At which pressure does the volume per atom of AlB5N6 (R3) come to 6.68 Å³, within 0.01 Å³? This is determined here with GFN1-xTB calculations carried out in tblite. Runs can be carried out only at 0, 2, 4 and 6 GPa, so the answer has to be found among these settings.

As a starting point, a run at 6 GPa yields 6.64 Å³. So far the value is too low. Since pressure lowers the volume per atom, the next setting should lie on the side that corrects this, and 2 GPa was chosen. It gave 6.72 Å³.

The last two runs define a straight line that crosses the target at about 4.0 GPa. Of the available settings, 4 GPa is closest, and it yields 6.68 Å³. This result lies close enough to the target, so no further runs are needed.

The runs discussed so far are summarised in the table below, which keeps the order in which they were performed.

```
pressure (GPa),volume per atom (Å³)
6,6.64
2,6.72
4,6.68
```